In this example we had 13 crystals of space group I-4 and wanted to find one with a minimum direct gap of 2.88 eV, within 0.10 eV. We calculated the minimum direct gap with PBEsol in GPAW, one candidate at a time.

We began by looking up the volume per atom of each candidate, which earlier calculations had already provided. These values are collected here.

```
candidate    volume per atom (Å³)
Zr2HfSnS8                    20.3
LiIn2CuSe4                   24.9
ZnCuAgSiSe4                  22.2
Cd4HgTe5                     34.0
BaSrZrTiO6                   13.2
BBiO4                        13.7
ScNO4                        10.0
MgCuAgSiS4                   19.7
ZrHfTiSiSe8                  21.9
BaZrHfSnO6                   14.0
GeSnO4                       18.7
BaCaW2O8                     14.7
ZnIn2Te4                     32.5
```

Our choice was guided by earlier results for crystals of space group I-4. In those, a larger volume per atom had mostly come with a smaller minimum direct gap.

The first candidate was ZnIn2Te4, and its minimum direct gap came out as 0.87 eV. We were below the target. Following the rule of thumb, we tried ZrHfTiSiSe8, whose volume per atom of 21.9 Å³ is smaller. The result was 0.20 eV. Here the rule of thumb failed: the result for ZrHfTiSiSe8 was further from the target than before. Other things besides the volume per atom played a part, so we went on. We were below the target. Following the rule of thumb, we tried ScNO4, whose volume per atom of 10.0 Å³ is smaller. The result was 2.89 eV. That was close enough, and we had found the crystal we were after.